## Finding the pressure at which AlCo2CuO4 (C2/m) reaches a given lattice parameter a

In this exercise we look for the pressure at which AlCo2CuO4 (C2/m) has a lattice parameter a of 11.483 Å, within 0.005 Å. The calculations are done with PET-OMAD-S in UPET. In this exercise the calculations can be carried out only at the settings 0, 3, 6 and 12 GPa, so the answer must be chosen from among these values.

Our first run is made at 0 GPa, and it gives 11.580 Å. So far the value is too high. Since pressure usually shortens the lattice parameters, the next setting should lie on the side that corrects this, and we therefore try 6 GPa, which gives 11.529 Å. Drawing a straight line through the last two results, we expect the target near 11.4 GPa. We therefore run at 12 GPa, the closest setting available, and obtain 11.485 Å. The result is within the tolerance of the target, so we stop here, having made three runs.